We want the pressure at which RbLaCuO3 (Imm2) has a lattice parameter c of 12.435 Å, give or take 0.007 Å, and find it with PW91 in SIESTA. We can run calculations at 0, 2, 4, 6 and 8 GPa and at no other settings.

The search begins with a run at 0 GPa, giving 12.533 Å. As pressure usually shortens the lattice parameters, and the result so far is too high, 4 GPa is tried next. It yields 12.459 Å.

On a straight line through the two most recent points, the target would be met at about 5.3 GPa. The closest available setting, 6 GPa, gives 12.422 Å. The target of 12.435 Å sits between the values for the adjacent settings 4 GPa and 6 GPa, and neither lies within the tolerance. The search therefore stops with no setting found. The best of the two is 6 GPa, at 12.422 Å, and linear interpolation suggests the target would be reached at about 5.3 GPa.